This workflow searches 12 crystals of space group P3m1 for a density of states near the Fermi level of 0.369 states/eV per atom, accepting results within 0.020 states/eV per atom. Each candidate is calculated in turn with LDA in GPAW. These calculations start from structures that had already been relaxed with rev-vdW-DF2.

Each candidate's mean atomic mass has already been determined and is shown in the following table.

\begin{tabular}{lr}
\hline
candidate & mean atomic mass (u) \\
\hline
HfWTeS3 & 98 \\
Y2AlAuSe5 & 89 \\
CdPbSbCl & 119 \\
Al2InBN4 & 29 \\
VWSe3S & 84 \\
Re2Te2SeS & 123 \\
HgBiS2 & 118 \\
Si2SnC3 & 35 \\
WSeS & 98 \\
PtMoTeSe3 & 109 \\
HfReTe4 & 146 \\
Si3Ge2PbC2 & 58 \\
\hline
\end{tabular}

Among crystals of space group P3m1, a higher mean atomic mass has mostly gone with a higher density of states near the Fermi level in earlier results. The search uses this to decide which candidate to try.

First, Y2AlAuSe5 is calculated, giving 0.144 states/eV per atom.

The last result is short of the target, so the search moves to CdPbSbCl, which has a higher mean atomic mass (119 u). It returns 0.357 states/eV per atom.

That matches the target within the tolerance, and the search stops.